I searched 11 crystals that contain sulfur for a minimum direct gap of 3.7 eV, allowing 0.1 eV. The calculations were made with HSEsol in VASP 6.6.1, one candidate after another. The calculations used crystal structures that had previously been relaxed with PBEsol. The known values of mean atomic mass for the candidates are these:

```
candidate    structure  mean atomic mass (u)
CdS        zinc blende                    72
HgPb2SeS2         P3m1                   126
HgS           wurtzite                   116
MgZn2SeS2         P3m1                    50
TiZnCu2S4        I-42m                    46
HgS        zinc blende                   116
Zn4CdSe4S         Imm2                    72
YInSeS             R3m                    79
MgCu2SnS4          I-4                    50
Al2S3             R-3c                    30
Zn3SeS2            R3m                    57
```

In earlier results for crystals that contain sulfur, the mean atomic masses and minimum direct gaps mostly move in opposite directions, a higher mean atomic mass going with a smaller minimum direct gap. I used this when choosing among the candidates.

The first calculation, for HgS (zinc blende), gave 0.3 eV.

To bring the value up, the next crystal needed a lower mean atomic mass. I took Al2S3, with 30 u, and the result was 3.7 eV.

This crystal is therefore the one sought, found after two runs.